For WMoS4 (P-6m2), we searched for the biaxial strain in the (0001) plane at which the effective hole mass equals 0.74 mₑ to within 0.01 mₑ, using PBE+D3(BJ) as implemented in VASP. The setting can take only the values -3, -1.5, 0, +1.5 and +3 %, and no other values were available for the calculations.

The search begins at 0 %, with a result of 0.67 mₑ. The result is too low, but with only one point the direction of change is unknown. A second run at +3 % gives 0.58 mₑ. Fitting a straight line to the last two points gives an estimate of about -2.3 %. The next run is at the nearest available setting, -3 %, and gives 0.84 mₑ. Since the target falls between the values at -3 % and 0 %, we chose -1.5 %, which lies between them. This gives 0.74 mₑ. This is within the tolerance of the target, and the search ends here.